## In2AsP (P-4m2): share of In replaced by Ga needed for a chosen volume per atom

The question is at which share of In replaced by Ga the volume per atom of In2AsP (P-4m2) comes to 22.39 Å³, within 0.30 Å³. It is settled by PBE calculations run in the unnamed plane-wave code. The settings open to us are limited to 0, 25, 50, 75 and 100 %.

First run at 0 % gives 27.99 Å³.

Result too high at the extreme setting used first. Only one side is left to try, starting with 50 %: 24.92 Å³.

By a straight line through the last two points, the target lies at about 91 %. The run at 100 %, the closest setting available, gives 22.23 Å³.

Close enough to 22.39 Å³, and the search stops here.